At which volume per atom does the pressure of BP (zinc blende) come to -14.5 GPa, within 1.0 GPa? This is determined here by calculations with revPBE, carried out in VASP 6.6.1. Only the settings 10.981, 11.074, 11.682, 12.149 and 13.454 Å³ were available for the runs.

The search begins at 11.074 Å³, with a result of 12.8 GPa. At this point the result is too high. It is known that a smaller volume means a higher pressure. This points the search toward 11.682 Å³, where the value is 2.9 GPa. From the last two runs, a linear estimate puts the target at about 12.751 Å³. The closest setting available is 12.149 Å³, and there the result is -3.2 GPa. A straight line through the last two runs reaches the target at about 13.014 Å³. The nearest available setting is 13.454 Å³, which gives -15.2 GPa. This is within the tolerance of the target, so the search ends here.